## Selection from crystals that contain lead by shear modulus

Among 12 crystals that contain lead, the aim is a shear modulus of 72 GPa (tolerance 2 GPa). Candidates are calculated one by one using PBE in VASP. Previous calculations provide the following values of formation energy for the candidates:

```
candidate,formation energy (eV/atom)
SnPb3Se2S2 (Pmmm),-0.505
La2SnPbO6 (R-3),-2.393
TiPbSO2 (P4/mmm),-1.732
LaSn2Pb (P4/mmm),-0.528
MgPb2Se3 (P-3m1),-0.755
PbAs2O6 (P-31m),-1.279
CdPbTe2 (R-3m),-0.341
Sr2ZrPbO6 (P4/mmm),-2.437
KPb2 (cubic Laves),-0.163
TlPbI3 (cubic perovskite),-0.644
Pb3SeS2 (I4/mmm),-0.545
ZnPbCl6 (R-3),-0.745
```

Among crystals that contain lead, previous calculations indicate that those with a higher formation energy tend to have a lower shear modulus. The search uses this trend.

We start with La2SnPbO6, which gives 40 GPa.

The result falls short of the target. We turn to Sr2ZrPbO6, whose formation energy is lower at −2.437 eV/atom, and obtain 72 GPa.

No further candidates need to be examined, since this crystal meets the tolerance.